For GaB3P2N2 (Amm2), the pressure is adjusted until the density comes to 3.926 g/cm³, within 0.005 g/cm³. The density is calculated with PBEsol in Quantum ESPRESSO 7.5. Runs are available only at 0, 1.5, 3 and 4.5 GPa.

Run one is at 0 GPa and gives 3.858 g/cm³.

The last result was too low. The next setting was chosen on the side indicated by a known effect. That effect is that pressure raises the density. With 3 GPa, the value is 3.925 g/cm³.

The search finished after two runs. The last result is within the tolerance.